Target: a bulk modulus of 69.4 GPa, within 2.0 GPa, among 12 crystals that contain aluminium. Candidates are run one by one with PET-OMat-S in UPET 0.3.1.

The table lists the mean nearest-neighbour distance of every candidate, taken from earlier calculations.

| candidate | mean nearest-neighbour distance (Å) |
|---|---|
| AlGaInP3 (P6_3mc) | 2.4130 |
| Al2CuAsTe2 (I-4m2) | 2.5417 |
| Al3In2P5 (Imm2) | 2.4177 |
| AlGa6Sb7 (Cm) | 2.6911 |
| AlGa2As2P (Imm2) | 2.4231 |
| AlGa2In3Te6 (Cm) | 2.9788 |
| Al2InSb2As (Imm2) | 2.5903 |
| Zr6AlSn (Pm-3) | 2.8491 |
| YAl8Ni4 (I4/mmm) | 2.5755 |
| AlGaSbAs (Pmm2) | 2.5587 |
| AlIn5Ni2 (P2/m) | 2.7580 |
| Al4Te3 (R-3m) | 2.8987 |

The choice is guided by earlier results for crystals that contain aluminium: where the mean nearest-neighbour distance is larger, the bulk modulus is mostly lower.

1. Calculated first, AlGa2In3Te6 has a bulk modulus of 37.4 GPa.
2. Too low. Next comes AlGa6Sb7, with a smaller mean nearest-neighbour distance of 2.6911 Å, giving 46.3 GPa.
3. Below the target. A smaller mean nearest-neighbour distance is tried with Al2CuAsTe2 (2.5417 Å), which gives 56.3 GPa.
4. The result falls short, so the search moves to a smaller mean nearest-neighbour distance: AlGa2As2P (2.4231 Å) yields 66.7 GPa.
5. To bring the value up, AlGaInP3 follows, whose mean nearest-neighbour distance of 2.4130 Å is smaller. Result: 70.2 GPa.

With this result the search is complete: this crystal meets 69.4 GPa.